Target: a mean nearest-neighbour distance of 2.6769 Å, within 0.0300 Å. Candidates: 10 crystals of space group Fm-3m. Each is calculated in turn with optB86b-vdW in VASP.

The table lists the known mean atomic mass of each candidate.

```
candidate	mean atomic mass (u)
ScPb2PS6	68.27
TiSnCl6	47.41
TiSnH6	21.58
TiSnF6	35.07
TiIr7	174.18
TiCu7	61.59
Ba2TiRuO6	51.96
TiSnBr6	80.75
AlRu7	91.81
Ba2TiSnO6	53.72
```

Guide for the search: earlier results for crystals of space group Fm-3m. In these, the mean nearest-neighbour distance is mostly larger where the mean atomic mass is higher. The search starts with TiCu7. The calculated mean nearest-neighbour distance is 2.5963 Å. The result falls short. The search moves to a higher mean atomic mass. The candidate is ScPb2PS6, at 68.27 u. The result is 2.4821 Å. ScPb2PS6 did not bring the result closer. The mean atomic mass is only a rough guide. Since the value is too low, AlRu7 follows. Its mean atomic mass of 91.81 u is higher. The calculation gives 2.6802 Å. The tolerance is met. This crystal is the result of the search.